Using PBEsol in VASP, we look for the share of Ga replaced by B at which GaAs (zinc blende) reaches a heat capacity at 300 K of 23.39 J/(K·mol of atoms), allowing 0.30 J/(K·mol of atoms) either way. The available settings are 0, 25, 50, 75 and 100 %, and no others can be run.

The first result, at 100 %, is 17.19 J/(K·mol of atoms). The first run already used the setting at one end of the range, and the result came out too low. That leaves only the settings on one side, so the next run uses 50 %, which gives 21.08 J/(K·mol of atoms). From a straight line through the last two points, the target should be at roughly 20 %. At 25 %, the nearest setting, we get 22.31 J/(K·mol of atoms). The last two runs, joined by a straight line, point to about 3 %. So we take 0 %, the closest available setting, which gives 23.35 J/(K·mol of atoms). With that, the result is inside the tolerance and no further runs are needed.